Which of 13 films with (11-20) faces that contain copper has a work function of 4.616 eV, within 0.050 eV? To answer this, r2SCAN calculations are run in the unnamed code on one candidate after another.

The following table collects the mean nearest-neighbour distance of every candidate, taken from earlier calculations.

| candidate | crystal structure | film | mean nearest-neighbour distance (Å) |
|---|---|---|---|
| MgZnCuP2(11-20) | – | 8 Å, Cu at the surface | 2.3624 |
| CuAuPdSn2(11-20) | P3m1 | 4.4 Å | 2.6673 |
| CuBi(11-20) | NiAs type | 8.8 Å | 2.6314 |
| AlCu(11-20) | R-3m | 4.1 Å | 2.5422 |
| Al3Ga3Cu3Ir(11-20) | – | 8 Å, Ga at the surface | 2.4516 |
| Al4CuPt(11-20) | R-3m | 4.1 Å | 2.4303 |
| CuAuSn2(11-20) | P312 | 11.0 Å | 2.6422 |
| La2CoCuO6(11-20) | R-3 | 5.5 Å | 1.9410 |
| CuSiAsS(11-20) | R3m | 5.6 Å | 2.2116 |
| Al3Cu3Ag(11-20) | R3m | 6.9 Å | 2.5509 |
| ScCu2N2Cl(11-20) | P-6m2 | 9.5 Å | 2.0289 |
| ZnCu(11-20) | R-3m | 5.3 Å | 2.4630 |
| Sr5Al3Cu2Ge5(11-20) | – | 11 Å, Cu at the surface | 2.6514 |

For films with (11-20) faces that contain copper, it is known from earlier results that the mean nearest-neighbour distance and the work function mostly move in opposite directions: those with a larger mean nearest-neighbour distance tend to have a smaller work function. This served as a guide in choosing. The first candidate is CuSiAsS(11-20), and its work function comes out as 5.365 eV. This is too high, so a crystal with a larger mean nearest-neighbour distance is tried next: AlCu(11-20), whose mean nearest-neighbour distance is 2.5422 Å. It gives 4.625 eV. With 4.625 eV, AlCu(11-20) meets the target of 4.616 eV, and the search ends after two runs.